The question for HfS2 (Fd-3m) is at which biaxial strain in the (111) plane its effective hole mass reaches 0.425 mₑ, within 0.004 mₑ. We answer it with PBE calculations in GPAW. It is worth keeping in mind that the runs are limited to a fixed set of settings, namely -2, -1, 0, +1 and +2 %.

A first calculation at -1 % yields 0.455 mₑ.

This value lies above the target. One run alone does not tell us in which direction to go, so we try -2 % next and obtain 0.424 mₑ.

The result therefore meets the target of 0.425 mₑ within the tolerance, and we end the search.

By interpolation between the runs, exactly 0.425 mₑ corresponds to about -1.97 %.